For BN (zinc blende), we look for the pressure that gives a mean nearest-neighbour distance of 1.5528 Å within 0.0010 Å. The mean nearest-neighbour distance is calculated with r2SCAN+D3(BJ), using GPAW. Only the following settings can be used in a run: 0, 4, 8 and 16 GPa.

Starting at 16 GPa, the calculation gives 1.5392 Å.

The next run uses 8 GPa and gives 1.5486 Å. This choice follows from two facts: the value so far is too low, and pressure usually brings the atoms closer together.

The linear estimate from the last two runs is about 4.4 GPa. At 4 GPa, the nearest available setting, the result is 1.5535 Å.

This lies within the tolerance around the target, and the search is complete after three runs.